The target for CsPbI3 (cubic perovskite) is a density of 5.14 g/cm³, within 0.02 g/cm³. The setting to find is the pressure, and PBEsol calculations in VASP 6.6.1 are used for it. The choice is limited to 0, 0.5, 1 and 2 GPa. Settings in between can't be run.

The search begins at 0 GPa, with a result of 4.88 g/cm³.

The value so far is too low. Since pressure raises the density, the next setting to try is 1 GPa. It gives 5.13 g/cm³.

Close enough to the target of 5.14 g/cm³. The search ends after two runs.